Calculations with PBE in VASP are used to find the share of O replaced by N at which the lattice parameter a of WO3 (ReO3 type) equals 3.842 Å within 0.001 Å. Only the settings 0, 4.17, 8.33 and 16.67 % are available for calculation, and no values in between can be run.

The search begins at 16.67 %, with a result of 3.861 Å. The first run used the setting at one end of the range, and its result was too high. Only settings on one side remain, so the next run used 4.17 %, which gave 3.842 Å. That result is within the tolerance, and the search stops after two runs.